The biaxial strain in the (010) plane is sought at which the volume per atom of WPN3 (Amm2) reaches 13.171 Å³, within 0.020 Å³. This is answered by calculations with PBEsol in VASP 6.6.1. The runs are limited to -1, 0, +1 and +2 %.

The search is started at +2 %. The result is 13.655 Å³. The present value is too high. The side to search is set by a known relation: stretching a crystal usually gives it more volume. Accordingly +1 % is used. It yields 13.487 Å³. By a linear estimate, about −0.9 % is needed. This is rounded to −1 %. There, 13.166 Å³ is obtained. The result is close enough to 13.171 Å³, and the search is complete.